### Screening films with (110) faces that contain sulfur for a specified band gap

Which of 9 films with (110) faces that contain sulfur has a band gap of 1.3 eV, to within 0.1 eV? To answer this, the band gap is calculated with PBEsol in GPAW for one candidate at a time.

Previous calculations supply the following values of the mean nearest-neighbour distance for the candidates.

```
candidate       crystal structure                     film  mean nearest-neighbour distance (Å)
LaSO(110)                    Cmce                    8.0 Å                                 2.20
TiSnS4(110)                  Imma                   12.5 Å                                 2.40
Zn5Te2S3(110)                   –  10 Å, Te at the surface                                 2.32
SnSeS(110)                 I4_1md                    7.9 Å                                 2.56
Hg2SeS(110)                     –    9 Å, S at the surface                                 2.53
GaCuS2(110)                 I-42d                    9.4 Å                                 2.25
Mg2BeHgS4(110)                  –  11 Å, Be at the surface                                 2.43
SnS(110)                rock salt                   10.1 Å                                 2.74
PbS(110)                rock salt                    6.3 Å                                 2.86
```

Previous results for films with (110) faces that contain sulfur indicate that the band gap is mostly smaller where the mean nearest-neighbour distance is larger. This relation informs the selection. The search begins with SnS(110), whose band gap is calculated to be 0.0 eV. To raise the result, the search moves to a smaller mean nearest-neighbour distance, selecting Zn5Te2S3(110) (2.32 Å). The value obtained is 1.2 eV. Accordingly, this is the crystal that was looked for, and no further candidates need be examined.